For Cu4SeSO2 (P2) I looked for the biaxial strain in the (001) plane that gives a volume per atom of 13.84 Å³, accepting a deviation of up to 0.02 Å³. The calculations were done with PBEsol in VASP. Only the following settings can be run: -2.25, -1.5, -0.75 and 0 %.

A first calculation at 0 % yields 14.20 Å³. Status: the value is too high. From physics, stretching a crystal usually gives it more volume. I therefore ran -1.5 % next, which returned 13.95 Å³.

From the last two runs, a linear estimate points to about -2.16 %, so I chose -2.25 % as the nearest available setting. It gives 13.83 Å³. The result is within tolerance of the target, so no further runs are needed. Total: three runs.